Using PET-MAD-S 1.6 in UPET, I calculate the longitudinal speed of sound of one candidate at a time, looking among 12 crystals that contain gallium for a value of 4.493 km/s within 0.090 km/s. For each candidate, the mean nearest-neighbour distance is already known from earlier calculations:

| candidate | structure | mean nearest-neighbour distance (Å) |
|---|---|---|
| Al2Ga4AsP5 | Pmm2 | 2.37 |
| Ga6SbAs5 | P31m | 2.47 |
| Y2GaBP4 | Pm | 2.28 |
| YGaN2 | Cm | 2.01 |
| GaAs | rock salt | 2.66 |
| ScAlGa2N4 | Pm | 1.93 |
| ScAl2GaS6 | R3 | 2.40 |
| Ga2AsP | P3m1 | 2.39 |
| AlGaW2B2 | C2/m | 2.16 |
| Al2Ga3Sb3N2 | Imm2 | 2.16 |
| Ga2InN3 | I-4m2 | 1.99 |
| GaInSb2 | Ima2 | 2.71 |

Among crystals that contain gallium, a larger mean nearest-neighbour distance has mostly gone with a lower longitudinal speed of sound in earlier results. This guides which candidate I try next.

1. I start with GaInSb2, which gives 3.690 km/s.
2. Too low. I pick Ga6SbAs5, with a smaller mean nearest-neighbour distance of 2.47 Å, and get 4.610 km/s.
3. That is too high, so I turn to a crystal with a larger mean nearest-neighbour distance: GaAs, at 2.66 Å. It gives 4.502 km/s.

It matches the target of 4.493 km/s, and I stop after three runs.